Our task is to find a crystal. It should have a minimum direct gap of 5.0 eV, within 0.2 eV. The candidates are 10 crystals that contain chlorine, and we calculate them one by one with PBE+D3 in CP2K. The structures used here were not relaxed with the same method. They were relaxed beforehand with PBEsol.

Before starting, look at the mean atomic mass. The table gives it for all candidates.

```
candidate             mean atomic mass (u)
Rb2CuBiCl6 (P-3m1)                      66
Mg2AlTlCl8 (Cmmm)                       47
KCl (rock salt)                         37
Hg2P3Cl (C2/c)                          88
BaSrLi2Cl6 (P4/mmm)                     45
Ag5PS4Cl2 (Amm2)                        64
Rb2CuSbCl6 (P-3m1)                      57
CaClF (P4/nmm)                          32
BaClF (P4/nmm)                          64
Cs2Pb2Br3Cl3 (P-4m2)                   103
```

We can use earlier results for crystals that contain chlorine. In these, a higher mean atomic mass usually comes with a smaller minimum direct gap. So the mean atomic mass helps us choose. We start with Ag5PS4Cl2. The calculation gives 1.6 eV. The target is higher than this. We move to a crystal with a lower mean atomic mass. That is CaClF, at 32 u. The result is 5.6 eV. A linear estimate from the last two results places the target near a mean atomic mass of 37 u. The closest remaining candidate is KCl, at 37 u, giving 5.3 eV. A straight line through the last two results puts the target at a mean atomic mass of about 42 u. Of the remaining candidates, BaSrLi2Cl6 comes nearest (45 u), and it gives 4.6 eV. This search ends without finding the wanted crystal. The results so far narrow the mean atomic mass down to a range. The search rule narrows it in the same way. That range runs from 37 u to 45 u. No untried candidate has a mean atomic mass inside it. The closest we came was KCl, at 5.3 eV.